**SiGe2 (Imm2): the pressure that gives a chosen minimum direct gap**

The minimum direct gap of SiGe2 (Imm2) should reach 0.947 eV within 0.006 eV. The pressure is varied to find the point. Method: PBE, program: FLEUR. Structures come from an earlier relaxation with PBEsol. The available settings are 0, 2, 4 and 8 GPa. No others can be run.

The first run is at 0 GPa. It gives 1.065 eV. Run one was at an extreme setting. The value was above the target. Only one direction is left to search. 4 GPa was tried next. Result: 1.002 eV. By a straight line through the last two results, the target lies near 7.5 GPa. 8 GPa is the closest setting available. It yields 0.947 eV. The target was 0.947 eV. This result is within the tolerance. No further runs are needed.